The question was at which biaxial strain in the (0001) plane the volume per atom of GaN (wurtzite) would reach 11.52 Å³, within 0.03 Å³, and we answered it with PBEsol calculations in VASP. Only the settings 0, +1, +2 and +3 % are admissible for the calculations.

We opened with a run at +2 %. It returned 11.71 Å³. At this point the value was too high. We knew that stretching a crystal usually gives it more volume, so we moved to 0 %, which gave 11.36 Å³. A straight line through the last two runs reached the target at about +0.9 %. The nearest setting available was +1 %, and it gave 11.54 Å³. That fell inside the tolerance, and we were done after three runs.